## Which biaxial strain in the (0001) plane gives HfMo2N3 (P-6m2) the in-plane stress we want?

The task is to find the biaxial strain in the (0001) plane at which HfMo2N3 (P-6m2) has an in-plane stress of −6.248 GPa, within 1.000 GPa. I use PET-MAD-S 1.6 in UPET 0.3.1 for the calculations. For this exercise, runs are possible at -2.4, -1.2, +1.2 and +2.4 % only.

My first run, at +2.4 %, gives 9.537 GPa. With the value too high, I look at what we know: more stretching needs more tensile stress. This points me to +1.2 %, and that run gives 4.983 GPa. I fit a straight line to the last two runs and read off about −1.8 %. The run at −1.2 %, the nearest available setting, gives −5.700 GPa. That is close enough to −6.248 GPa, and the search ends.